Here is how I found the biaxial strain in the (001) plane at which ZnSe (zinc blende) has a density of 5.130 g/cm³, to within 0.006 g/cm³. All runs were done with AM05 in SIESTA. Bear in mind that the calculations can be set up at -1.5, -0.75, 0, +0.75 and +1.5 % and at no other settings.

The first setting was 0 %, with a result of 5.178 g/cm³. The value so far was too high, and since stretching a crystal usually lowers its density, the next setting had to lie on the side that corrects this. I chose +0.75 %, which gave 5.147 g/cm³. Drawing a straight line through the last two results puts the target at roughly +1.16 %. The closest setting I could use was +1.5 %, and there the result was 5.118 g/cm³. The search ended without a match. The target of 5.130 g/cm³ lies between the results for the neighbouring settings +0.75 % and +1.5 %, but neither comes within the tolerance. +1.5 % is the closer one, giving 5.118 g/cm³. Interpolating linearly between the two, the target would be reached at about +1.19 %.